Selecting a crystal with a prescribed band gap from crystals of space group Imm2

Which of 8 crystals of space group Imm2 has a band gap of 1.6 eV, within 0.1 eV? The band gap is calculated with HSE06@PBE in GPAW for one candidate at a time. The structures were taken from an earlier relaxation with PBEsol.

For all candidates, the mean atomic mass is already available, as listed below.

| candidate | mean atomic mass (u) |
|---|---|
| Sr2Ca2As2O | 60.2 |
| NaNO2 | 17.2 |
| Al2Ga3N5 | 33.3 |
| ZnCd2Te3 | 112.2 |
| Al2Ga3As5 | 63.8 |
| Hf2SiSnO8 | 52.6 |
| Al2Ga3P5 | 41.8 |
| CaMg3CdO5 | 30.5 |

Among crystals of space group Imm2, a higher mean atomic mass mostly goes with a smaller value of band gap, according to earlier results. The search makes use of this.

1. The search starts with Hf2SiSnO8, whose band gap comes out as 4.4 eV.
2. Because the result is too high, ZnCd2Te3 is calculated next. Its mean atomic mass of 112.2 u is higher, and it yields 1.6 eV.

This crystal matches the target 1.6 eV, so the search stops here after two runs.